At which strain along [010] under uniaxial stress does the density of TaSbO5 (Pm) reach 6.227 g/cm³, within 0.010 g/cm³? This is determined by calculations with PBE in VASP. No settings other than 0, +1.2, +2.4 and +3.6 % were considered in the calculations.

First, a run at +1.2 % is performed, giving 6.359 g/cm³.

The next run used +3.6 %, which gave 6.222 g/cm³. This setting was chosen on the side indicated by physics, since stretching a crystal usually lowers its density and the preceding value was too high.

The deviation from the target is within the tolerance. The search was therefore closed.